**Finding the biaxial strain in the (110) plane that gives TiAg (P4/nmm) the wanted Fermi velocity**

Our question is this: which biaxial strain in the (110) plane brings the Fermi velocity of TiAg (P4/nmm) to 4.240 ×10⁵ m/s, to within 0.030 ×10⁵ m/s? To find out, we run calculations with r2SCAN in VASP 6.6.1. We can only run the calculations at the following settings: -0.8, 0, +0.8 and +1.6 %. Values in between are not available.

At 0 %, the first calculation gives 4.577 ×10⁵ m/s. Too high. To see which way the value moves, we need a second run, this time at +0.8 %. It gives 4.223 ×10⁵ m/s.

That is close enough to the target of 4.240 ×10⁵ m/s, so the search stops here after two runs. Between the runs, the value should pass 4.240 ×10⁵ m/s at about +0.762 %, if we interpolate.